At what strain along [001] under uniaxial stress is the volume per atom of Ta3NbC4 (Pmm2) equal to 11.199 Å³, within 0.006 Å³? We answer with LDA runs in SIESTA 5.4.2. Only the settings 0, +0.5, +1 and +1.5 % can be used for runs.

Run 1, at +0.5 %, gives 11.152 Å³. The value is too low. We know that stretching a crystal usually gives it more volume, so +1.5 % is the setting to try, and it yields 11.216 Å³.

A linear estimate gives about +1.23 %. The nearest setting that can be run is +1 %. It gives 11.184 Å³. The search ends without a match: +1 % and +1.5 % are neighbouring settings whose results bracket 11.199 Å³, yet both miss the tolerance. Closest is +1 % (11.184 Å³). Linear interpolation places 11.199 Å³ at about +1.23 %.

The complete sequence of runs is given in the table that follows.

```
strain (%)  volume per atom (Å³)
0.5                       11.152
1.5                       11.216
1                         11.184
```